# The biaxial strain in the (001) plane at which ZrSnPb2O6 (Pmm2) reaches a target volume per atom

We look for the biaxial strain in the (001) plane at which the volume per atom of ZrSnPb2O6 (Pmm2) reaches 13.93 Å³ within 0.02 Å³, and answer this with PET-OMAD-S calculations in UPET 0.3.1. The available settings are -1, -0.5, 0, +0.5 and +1 %, and no others.

We start at +1 % and obtain 14.22 Å³. So far the result is too high, and stretching a crystal usually gives it more volume. The search therefore continues with +0.5 % and obtains 14.13 Å³. Drawing a straight line through the last two results, we expect the target at about −0.61 %. The nearest setting, −0.5 %, yields 13.98 Å³. A linear estimate from the last two runs places the target near −0.83 %. We run at −1 %, the closest setting available, and obtain 13.92 Å³. This is close enough to the target of 13.93 Å³, which ends the search after four runs.